In this exercise I search 11 crystals of space group R-3 for a band gap of 4.48 eV, within 0.20 eV, calculating one candidate at a time with LDA in SIESTA. Here is the mean nearest-neighbour distance of each candidate, as known from previous calculations.

```
candidate  mean nearest-neighbour distance (Å)
Li8WO6                                  1.8935
MgZrO3                                  2.0282
TiW2Se6                                 2.5263
TiZnBr6                                 2.4980
Ba2BiSbO6                               2.1764
MgHfO3                                  2.0152
ZrHf2S6                                 2.5133
TiZnI6                                  2.7301
Li8HfO6                                 1.9081
MoSn2Se6                                2.5835
TiZnCl6                                 2.3367
```

Earlier results for crystals of space group R-3 show that those with a larger mean nearest-neighbour distance mostly have a smaller band gap. I use this to choose the next candidate.

I begin the search with Li8HfO6 and obtain 5.44 eV.

I need a lower value, so I go to a crystal with a larger mean nearest-neighbour distance. For MgHfO3, with 2.0152 Å, I get 5.04 eV.

By a straight line through the two latest results, the target should lie at a mean nearest-neighbour distance near 2.1651 Å. The remaining crystal closest to this is Ba2BiSbO6 (2.1764 Å). Its result is 1.72 eV.

From a linear estimate through the last two results, I expect the target near a mean nearest-neighbour distance of 2.0424 Å. The closest remaining candidate is MgZrO3, at 2.0282 Å. It yields 4.52 eV.

So this crystal is the one I wanted, and I stop here.